Strain along [100] under uniaxial stress needed for a given volume per atom in CoB (Pnma)

Runs with SevenNet-l3i5 in SevenNet are used to find the strain along [100] under uniaxial stress at which CoB (Pnma) reaches a volume per atom of 7.719 Å³. A deviation of up to 0.005 Å³ is accepted. Calculations can be done for -3.6, -2.4, -1.2 and 0 % and for no other setting.

At 0 %, the first run yields 7.753 Å³.

So far the result is too high. Since stretching a crystal usually gives it more volume, the next run uses −1.2 %. The result is 7.722 Å³.

This is close enough to the target of 7.719 Å³. The search is complete.